## Which biaxial strain in the (001) plane gives AlCo (CsCl type) the wanted volume per atom

This section looks for the biaxial strain in the (001) plane at which the volume per atom of AlCo (CsCl type) is 11.37 Å³, within 0.03 Å³. All runs use PBE in VASP. The accessible settings are limited to -2, -1, 0, +1 and +2 %, and no intermediate values can be run.

The first run, at 0 %, gives 11.59 Å³.
At this stage the value is too high. Given that stretching a crystal usually gives it more volume, -1 % is the setting to try next, and it gives 11.46 Å³.
The last two runs, joined by a straight line, put the target near -1.7 %. -2 % is the closest available setting and gives 11.37 Å³.
That result lies within the tolerance, so the search stops here after three runs.